The goal is a band gap of 1.91 eV for ScAuO2 (P6_3/mmc), give or take 0.01 eV. The question is what biaxial strain in the (0001) plane gets there. We use PBEsol calculations in Quantum ESPRESSO 7.5 to find out. Runs were possible at a fixed set of settings only. These were -1, -0.5, 0, +0.5 and +1 %.

The search begins at 0 %, with a result of 1.84 eV. The result is below the target. We need a second point to learn the direction. At +1 %, we get 1.97 eV. Fitting a straight line to the last two runs gives about +0.54 %. So the next run is at +0.5 %. It gives 1.91 eV. That meets the target of 1.91 eV, so the search is over.

The following table gathers the runs described above, in the order they were done.

| strain (%) | band gap (eV) |
|---|---|
| 0 | 1.84 |
| 1 | 1.97 |
| 0.5 | 1.91 |